### Among crystals that contain tantalum: which crystal has the longitudinal speed of sound we need

We look for a longitudinal speed of sound of 2.8 km/s, within 0.1 km/s, among 15 crystals that contain tantalum. The longitudinal speed of sound is calculated with MACE-MPA-0 in MACE, one candidate at a time.

First, the mean nearest-neighbour distance of every candidate. Earlier calculations give these values:

```
candidate      structure  mean nearest-neighbour distance (Å)
Ta4Al3C6        P6_3/mmc                                2.093
TaAlN2              P3m1                                1.932
Ti3Ta2WSi2            Pm                                2.614
Ta3Nb3CN5             Cm                                2.197
Ta6WC7              C2/m                                2.209
TaS               I4_1md                                2.497
Ta3SnTe6        P6_3/mcm                                2.850
TaAlC2            P4/mmm                                2.204
TaNb3C2N2           R-3m                                2.229
Ta2AsP             P-6m2                                2.551
TiTaNbRu9           P4mm                                2.737
TiTaSi2Ge2          F222                                2.607
Ta2Nb3C2N3          Amm2                                2.237
TaNiSi      half-Heusler                                2.440
TaO2                Pa-3                                2.082
```

Earlier results for crystals that contain tantalum show that those with a larger mean nearest-neighbour distance mostly have a lower longitudinal speed of sound. We use this to guide the choice.

We begin with TaS and get 6.0 km/s.

This is too high, so we go to a crystal with a larger mean nearest-neighbour distance. That is Ta3SnTe6, with 2.850 Å. Its result is 2.8 km/s.

The search is over after two runs: this crystal is the one we were looking for.